Biaxial strain in the (110) plane as a control on the density of Mg4VN4 (P-43m)

This section traces a search for the biaxial strain in the (110) plane at which the density of Mg4VN4 (P-43m) equals 2.98 g/cm³, within 0.01 g/cm³, based on PET-OMat-S calculations performed in UPET 0.3.1. No settings other than -2.4, -1.2, 0, +1.2 and +2.4 % were considered in the runs.

We begin at -2.4 %, where the calculation yields 3.13 g/cm³.
The current value is too high, and the physics offers a clear guide here: stretching a crystal usually lowers its density. Following this, the search turns to 0 %, where the value is 3.03 g/cm³.
From a linear estimate based on the last two runs, the target should lie near +1.2 %. A run at the nearest available setting, +1.2 %, gives 2.98 g/cm³.
With the result now inside the tolerance, the search ends. It required three runs in all.